**Tuning the lattice parameter a of BN (zinc blende) by pressure**

This search aimed to find the pressure that brings the lattice parameter a of BN (zinc blende) to 3.6142 Å, within 0.0009 Å. All runs used PBE in Quantum ESPRESSO. Runs were only possible at 0, 1.5, 3 and 6 GPa.

The first run, at 0 GPa, gave 3.6232 Å. Because pressure usually shortens the lattice parameters and the last result was too high, the next setting followed directly: 3 GPa. Its run gave 3.6136 Å. That result met the target of 3.6142 Å, and no further runs were made. Between the runs, interpolation placed exactly 3.6142 Å at about 2.81 GPa.